This brief records a search for the biaxial strain in the (111) plane that brings the minimum optical phonon frequency of Al3In (Cu3Au type) to 80.0 cm⁻¹, to within 0.4 cm⁻¹, using PBE as implemented in VASP 6.6.1. The runs were restricted to -1.5, -0.75, 0, +0.75 and +1.5 %, and no other settings can be evaluated.

The search begins at -0.75 %, which gives 78.7 cm⁻¹.

A second run is needed to find the direction, the first value being too low. It is made at 0 % and gives 78.5 cm⁻¹.

Reversing direction after the last step, the next calculation is made at -1.5 %, giving 79.8 cm⁻¹.

With this result inside the tolerance, the search stops.